Which of these 14 sheets that contain oxygen has an electron affinity of 4.68 eV, within 0.20 eV? To find out, we calculate the electron affinity candidate by candidate, with LDA in GPAW. We take the crystal structures as relaxed earlier with PBE+D3(BJ). Earlier calculations provide the band gap of every candidate, which we collect here.

| candidate | form | band gap (eV) |
|---|---|---|
| As2O3 | single layer | 3.815 |
| BiClO | single layer | 2.548 |
| Hg2SiO4 | single layer | 2.796 |
| Ti2CO2 | 2 layers | 0.911 |
| PbO | single layer | 2.317 |
| YIO | single layer | 3.383 |
| Mg4H2O5 | single layer | 2.708 |
| NbIBrO | single layer | 0.686 |
| CdPb3O4 | 2 layers | 1.294 |
| Si3As2O9 | 2 layers | 4.955 |
| NbI2O | single layer | 0.651 |
| HfO2 | single layer | 4.684 |
| Na2SnH6O6 | single layer | 3.825 |
| WMoO4 | 2 layers | 0.938 |

To choose among the candidates, we use a trend seen in earlier results for sheets that contain oxygen: those with a larger band gap mostly show a smaller electron affinity.

Our starting candidate is HfO2. Its electron affinity turns out to be 3.74 eV. We are below the target, and a crystal with a smaller band gap comes next: As2O3, at 3.815 eV. Its result is 2.30 eV. With As2O3, the value moved away from the target rather than towards it. The band gap alone does not settle the question, so the search continues. Since the value is too low, the next candidate should have a smaller band gap. We take CdPb3O4, with 1.294 eV, which gives 2.96 eV. The result is below the target. We therefore choose a candidate with a smaller band gap, namely NbI2O at 0.651 eV, and obtain 4.62 eV. That matches the target of 4.68 eV, so this is the crystal we wanted, and the search is complete after four runs.